Screening films with (110) faces for a set value of ionisation energy

Candidates from a set of 13 films with (110) faces are calculated in turn, with PBE+D3(BJ) in CP2K 2026.2, until one has an ionisation energy within 0.04 eV of 7.10 eV. Earlier calculations provide the following band gap for the candidates.

| candidate | crystal structure | film | band gap (eV) |
|---|---|---|---|
| LiCl(110) | rock salt | 3.6 Å | 5.2 |
| GaP(110) | – | 10 Å, P at the surface | 1.0 |
| KF(110) | rock salt | 7.5 Å | 4.6 |
| GeSn(110) | zinc blende | 6.5 Å, H-capped | 0.9 |
| AlAs(110) | zinc blende | 16.2 Å | 1.0 |
| RbKIBr(110) | P4/mmm | 3.5 Å | 4.0 |
| LiGaO2(110) | P4/mmm | 4.2 Å | 1.2 |
| CuI(110) | zinc blende | 6.3 Å | 0.9 |
| ZnCdTeS(110) | – | 9 Å, S at the surface | 1.1 |
| InAs(110) | zinc blende | 8.6 Å | 0.8 |
| InP(110) | zinc blende | 8.4 Å | 1.3 |
| SiC(110) | zinc blende | 7.7 Å, H-capped | 2.3 |
| Hg2TeSe(110) | Pmc2_1 | 3.9 Å | 1.0 |

Earlier results for films with (110) faces show that those with a larger band gap mostly have a higher ionisation energy. This guides the choice.

Starting with KF(110), the result is 5.55 eV. The value lies below the target. Next comes LiCl(110), which has a larger band gap, namely 5.2 eV, and gives 7.09 eV. The target was 7.10 eV. This crystal meets it within the tolerance, so the search stops here.